For LaAlO3 (cubic perovskite), which biaxial strain in the (111) plane gives a minimum optical phonon frequency of 97 cm⁻¹, within 2 cm⁻¹? We answer this with calculations in UPET, using PET-OMat-S. Calculations can be run only at the following settings: -2, -1, 0, +1 and +2 %.

We begin at 0 %, which gives 135 cm⁻¹. The value is too high. A single run cannot tell us in which direction to move, so we try -2 % next, which gives 137 cm⁻¹. The direction was wrong, so we try +1 %, on the opposite side. The result is 117 cm⁻¹. That was a move in the right direction, though not a large enough one. Going further, to +2 %, gives 97 cm⁻¹. This is within the tolerance of the target, and the search is complete.